Which of 9 crystals of two elements has a band gap of 0.93 eV, within 0.09 eV? The band gap is calculated with SCAN in VASP, one candidate at a time. All crystal structures had first been relaxed with rVV10 before the values were calculated.

Each candidate is listed with its mean atomic mass, which is known beforehand.

| candidate | structure | mean atomic mass (u) |
|---|---|---|
| SnO | Pmn2_1 | 67 |
| BN | P-6m2 | 12 |
| AlN | P-6m2 | 20 |
| PdSe2 | Pa-3 | 88 |
| SnO | Cmce | 67 |
| BP | P6_3/mmc | 21 |
| MoSe2 | R3m | 85 |
| GeO | Cmce | 44 |
| PdTe2 | Pa-3 | 121 |

For crystals of two elements, a smaller band gap has mostly been found together with a higher mean atomic mass in earlier results, and candidates are chosen on this basis.

1. The search is begun with SnO (Pmn2_1), for which 1.71 eV is obtained.
2. Too high a value calls for a higher mean atomic mass, and MoSe2, with 85 u, is calculated next, yielding 0.97 eV.

The search is ended here, since this crystal is the one sought. It was found after two runs.